This page records a search among 13 crystals that contain magnesium for a volume per atom of 16.00 Å³ (tolerance 0.90 Å³). Calculations were done one by one with PBE in VASP.

I had the mean atomic mass for every candidate beforehand. Here it is:

```
candidate       structure  mean atomic mass (u)
Mg2O                   P1                  21.5
MgRe               P4/mmm                 105.3
Mg2Co              P6/mmm                  35.8
Mg2O                 R-3m                  21.5
Mg2CdSe3            P-3m1                  66.3
Mg7ZnCd2Te10           P1                  86.8
MgS2I3             P4/mmm                  78.2
Mg2Re              I4/mmm                  78.3
Mg2CdS3            I4/mmm                  42.9
MgRe          zinc blende                 105.3
MgO                  Amm2                  20.2
MgH2                 Pnnm                   8.8
MgB3               P6/mmm                  14.2
```

I chose the next candidate using a trend from earlier results for crystals that contain magnesium: where the mean atomic mass is higher, the volume per atom is mostly larger as well.

I began with MgH2 and got 10.21 Å³.

Below the target, so I went to a higher mean atomic mass. Mg2Co (35.8 u) gives 16.04 Å³.

That matches the target of 16.00 Å³ within the tolerance, so this crystal is the one, found after two runs.